The question here is which of 10 films with (100) faces that contain tin has a work function of 4.48 eV, within 0.04 eV. I calculated the work function for one candidate at a time with PBEsol in GPAW.

I list below the mean nearest-neighbour distance of the candidates, as known from earlier calculations.

```json
[
  {"candidate": "AlSn2P3(100)", "crystal structure": "–", "film": "12 Å, Al at the surface", "mean nearest-neighbour distance (Å)": 2.48},
  {"candidate": "InCu2Au2Sn(100)", "crystal structure": "I4mm", "film": "8.0 Å", "mean nearest-neighbour distance (Å)": 2.64},
  {"candidate": "Ni2CuSn(100)", "crystal structure": "Ama2", "film": "8.5 Å", "mean nearest-neighbour distance (Å)": 2.52},
  {"candidate": "GeSn2P3(100)", "crystal structure": "–", "film": "12 Å, Ge at the surface", "mean nearest-neighbour distance (Å)": 2.50},
  {"candidate": "SrSnP(100)", "crystal structure": "P4/nmm", "film": "6.5 Å", "mean nearest-neighbour distance (Å)": 2.62},
  {"candidate": "Si2Sn(100)", "crystal structure": "I4/mmm", "film": "6.7 Å", "mean nearest-neighbour distance (Å)": 2.60},
  {"candidate": "Ti2Ge2SnSb(100)", "crystal structure": "–", "film": "7 Å, Sn at the surface", "mean nearest-neighbour distance (Å)": 2.68},
  {"candidate": "Al3Sn(100)", "crystal structure": "I4/mmm", "film": "8.5 Å", "mean nearest-neighbour distance (Å)": 2.89},
  {"candidate": "Li2Sn5(100)", "crystal structure": "P4/mbm", "film": "15.3 Å", "mean nearest-neighbour distance (Å)": 2.97},
  {"candidate": "Ge3Sn3Te2O10(100)", "crystal structure": "–", "film": "10 Å, Te at the surface", "mean nearest-neighbour distance (Å)": 2.05}
]
```

In earlier results for films with (100) faces that contain tin, those with a larger mean nearest-neighbour distance mostly had a smaller work function. I relied on this when choosing the next candidate. A first calculation for Ni2CuSn(100) gave 4.77 eV. With the result too high, a larger mean nearest-neighbour distance was called for, and InCu2Au2Sn(100) (2.64 Å) came next, giving 4.61 eV. A straight line through the last two results put the target at a mean nearest-neighbour distance of about 2.74 Å. Of the remaining candidates, Ti2Ge2SnSb(100) came nearest (2.68 Å) and gave 4.20 eV. I found no crystal that meets the target of 4.48 eV. Judging by the values obtained and by the rule used to choose candidates, the sought crystal would have a mean nearest-neighbour distance from 2.64 Å to 2.68 Å. None of the candidates not yet computed lies in this interval. Of those computed, InCu2Au2Sn(100) came closest, with 4.61 eV.